The lattice parameter c of Lu2Si2O7 (C2/m) should reach 4.618 Å, within 0.006 Å. The pressure needed for this is found by r2SCAN calculations in the unnamed code. Runs can be made at 0, 4, 8, 12 and 16 GPa and at no other settings.

Starting at 8 GPa, the result is 4.651 Å. Because pressure usually shortens the lattice parameters, a value that is too high points to the next setting, 16 GPa. It gives 4.597 Å. A linear estimate from the last two runs gives about 12.9 GPa. The closest setting available is 12 GPa, which yields 4.621 Å. The result meets the target of 4.618 Å within tolerance, so the search stops here, after three runs.